## Searching crystals that contain aluminium for a given Young's modulus

Among 13 crystals that contain aluminium, one is wanted with a Young's modulus of 80 GPa, give or take 7 GPa. The Young's modulus comes from SevenNet-l3i5 calculations in SevenNet, run for one candidate at a time. The formation energy of each candidate comes from earlier calculations and is collected in the following table.

| candidate | structure | formation energy (eV/atom) |
|---|---|---|
| Al4InN5 | R-3m | -0.848 |
| AlCo6Mo | P-6m2 | -0.165 |
| AlGaAu2O4 | P-3m1 | -1.527 |
| Al4Sb2AsP | R3m | -0.319 |
| TiAlCo2 | P4/mmm | -0.597 |
| Al4CoAg | R-3m | -0.288 |
| Y6AlGaC2 | Fm-3m | -0.488 |
| ScAl2Ga2N5 | R3m | -1.058 |
| Al2GaF9 | P4/mmm | -3.256 |
| AlRuBi2O6 | R-3 | -1.477 |
| Al6CuW | P4/mmm | -0.088 |
| Sc2AlGa3N6 | C2/m | -0.855 |
| AlCoRu | half-Heusler | 0.039 |

The choice here is guided by earlier results for crystals that contain aluminium, where a higher formation energy has mostly come with a lower Young's modulus.

The search starts with AlGaAu2O4, which gives 155 GPa.

Since the result is above the target, a crystal with a higher formation energy comes next. TiAlCo2, at -0.597 eV/atom, gives 160 GPa.

This does not follow the rule of thumb: TiAlCo2 moves away from the target. Other factors besides the formation energy play a part, so more candidates are tried. To bring the value down, a crystal with a higher formation energy is needed. Al6CuW, with a formation energy of -0.088 eV/atom, gives 75 GPa.

That is close enough to 80 GPa, which makes this the crystal the search was after.